The aim of this search is to find the pressure at which the bulk modulus of Pd (fcc) reaches 226.78 GPa, within 1.00 GPa. The question is answered with PET-OMAD-S calculations in UPET. It should be kept in mind that the runs are restricted to the settings 0, 2, 4, 6 and 8 GPa.

The first calculation, at 0 GPa, gives 205.89 GPa. The search began at one of the two extreme settings, and the value obtained there was too low. This leaves only the settings on a single side as options, and 2 GPa was run next. It gave 214.59 GPa. Drawing a straight line through the last two runs places the target near 4.8 GPa. The closest setting that can be used is 4 GPa, and there the result is 218.70 GPa.

The last two runs define a straight line that crosses the target at about 7.9 GPa. Of the available settings, 8 GPa is closest, and it yields 230.04 GPa. By a linear estimate from the two most recent runs, the target lies at about 6.9 GPa. The calculation at the nearest available setting, 6 GPa, gives 222.62 GPa. No available setting meets the target. The neighbouring settings 6 GPa and 8 GPa give results on either side of 226.78 GPa, but both lie outside the tolerance. Of the two, 8 GPa comes closer, with 230.04 GPa, and a linear interpolation between them places the target at about 7.1 GPa.